For TiSi3O8 (Immm), the share of Si replaced by Hf is changed until the lattice parameter c is 6.4811 Å, within 0.0300 Å. All runs are done with PBEsol in Quantum ESPRESSO. Only the values 0, 33.3, 66.7 and 100 % can be sampled in the calculations.

The first run, at 0 %, gives 6.1339 Å.

Run one used the outermost setting, and the value came out too low. The remaining settings are all on one side. The search moved to 33.3 %. This run gave 6.1988 Å.

The direction was right, but the step was too small. A run further on, at 66.7 %, gives 6.4834 Å.

The value is within the tolerance. No further runs are needed. The search took three runs.